### Finding the biaxial strain in the (001) plane at which Ni2Cu5 (C2/m) reaches a given volume per atom

The aim was to find the biaxial strain in the (001) plane at which the volume per atom of Ni2Cu5 (C2/m) reached 11.55 Å³, within 0.02 Å³. Calculations with PBE in GPAW were used to answer this. The workflow allowed runs at -3, -2, -1 and 0 % and at no other settings.

A first calculation was made at -3 %. The result was 11.34 Å³.

The current value was too low, and stretching a crystal usually gives it more volume. Accordingly, -1 % was chosen as the next setting. Its run gave 11.54 Å³.

With the result within the tolerance around the target of 11.55 Å³, the search was complete after two runs.